Using vdW-DF-cx in Quantum ESPRESSO, we searched for the biaxial strain in the (0001) plane at which LaAlO3 (R-3c) has a mean nearest-neighbour distance of 2.0116 Å, within 0.0010 Å. Only -4.5, -3, -1.5 and 0 % are available as settings for the runs.

We started at 0 %. This gives 2.0245 Å. It is known that stretching a crystal usually moves its atoms apart. The result so far was too high, so the next setting was -1.5 %. This gave 2.0111 Å. At -1.5 %, the value of 2.0111 Å meets the target of 2.0116 Å. Interpolated between runs, 2.0116 Å is reached at about -1.44 %.